# A target band gap for K3Ta2NbO9 (P4/mmm) and the shear strain between [100] and [001] that yields it

The band gap of K3Ta2NbO9 (P4/mmm) depends on the shear strain between [100] and [001]. We look for the shear strain between [100] and [001] that gives 1.582 eV, within 0.004 eV. For this we run PBEsol calculations in the unnamed plane-wave code. The runs are limited to 0, +2.25, +4.5 and +6.75 %.

The first run is at 0 %. It gives 1.592 eV.

The first run was made at an extreme setting. Its result was too high. That leaves only the settings on one side. The next choice is +4.5 %, which gives 1.557 eV.

A straight line through the last two runs reaches the target at about +1.3 %. The nearest available setting is +2.25 %. It gives 1.582 eV.

The value lies within the tolerance. We stop after three runs.